Target: a density of 9.472 g/cm³ for InCu2 (P6_3/mmc), within 0.030 g/cm³. I vary the pressure and calculate with PBEsol, using VASP. Runs are possible at 0, 2.5, 5 and 7.5 GPa only.

The first run, at 0 GPa, gives 9.126 g/cm³.

Current result: too low. Because pressure raises the density, the next setting is 2.5 GPa. It gives 9.311 g/cm³.

Drawing a straight line through the last two results, I expect the target at about 4.7 GPa. At 5 GPa, the nearest setting, the result is 9.484 g/cm³.

This result is within the tolerance, so no further runs are needed.

The table lists every run so far, in the order of execution.

| pressure (GPa) | density (g/cm³) |
|---|---|
| 0 | 9.126 |
| 2.5 | 9.311 |
| 5 | 9.484 |